## Finding the share of Pd replaced by Ir that gives Pd (fcc) a wanted Poisson's ratio

For Pd (fcc), we search for the share of Pd replaced by Ir that yields a Poisson's ratio of 0.39, allowing a deviation of 0.01. Each trial is a calculation with PBEsol in VASP. A run is possible at each of 0, 25, 50, 75 and 100 %, and these are the only settings we can use.

The first run, at 75 %, gives 0.29. The value so far lies below the target. Since one run cannot show the direction to go, we try 25 % next and obtain 0.33. Moving further in the same direction, to 0 %, follows from the last step having come up short. The result there is 0.38. That is within the tolerance around the target of 0.39, which brings the search to an end.